Task: which of 12 crystals of space group P4mm has a net spin moment per atom of 0.519 μB, within 0.060 μB? We calculate the net spin moment per atom with PBEsol in GPAW, one candidate at a time. Earlier calculations provide one more number per candidate, the volume per atom. See the table.

| candidate | volume per atom (Å³) |
|---|---|
| AlCoCu2 | 11.6 |
| TiVCu3Pb3 | 17.9 |
| CaMn2AlBi4 | 24.7 |
| CeYCu4Si2Ge2 | 16.1 |
| Mn3Al5CdCu3 | 13.3 |
| Fe3CoNiPd | 11.8 |
| AlFeCoNi | 11.4 |
| CoAg | 13.7 |
| MnCoPdPt | 13.6 |
| MnAlCuSn | 15.0 |
| LaCeCo2Si2 | 18.4 |
| Ti2CoCu | 13.3 |

For crystals of space group P4mm, earlier results show that a larger volume per atom mostly goes with a smaller net spin moment per atom. We use this to pick the next candidate.

First we calculate TiVCu3Pb3. Its net spin moment per atom is 0.303 μB. This falls short. We try CeYCu4Si2Ge2, with a smaller volume per atom of 16.1 Å³. It gives 0.035 μB. The result for CeYCu4Si2Ge2 moved away from the target. This goes against the rule of thumb. So the volume per atom is not all that counts. We continue the search. As the result is below the target, the next candidate should have a smaller volume per atom. Mn3Al5CdCu3, at 13.3 Å³, comes out at 0.548 μB. For Mn3Al5CdCu3 we get 0.548 μB. This is close enough to 0.519 μB, so we stop here.